Locating a target mean nearest-neighbour distance for ScAl (CsCl type) by scanning the share of Sc replaced by Ni

At which share of Sc replaced by Ni does ScAl (CsCl type) attain a mean nearest-neighbour distance of 2.4900 Å, within 0.0200 Å? PBEsol calculations in Quantum ESPRESSO address this. Runs are available at 0, 25, 50, 75 and 100 % and at no intermediate values.

The first run, at 75 %, gives 2.6018 Å. This is too high, and one run does not indicate the direction, so a second run at 50 % follows. It gives 2.7424 Å. Following a straight line through the latest pair of runs points to roughly 95 %. The calculation at 100 % returns 2.4783 Å. This lies within the tolerance of the target, so the search ends after three runs.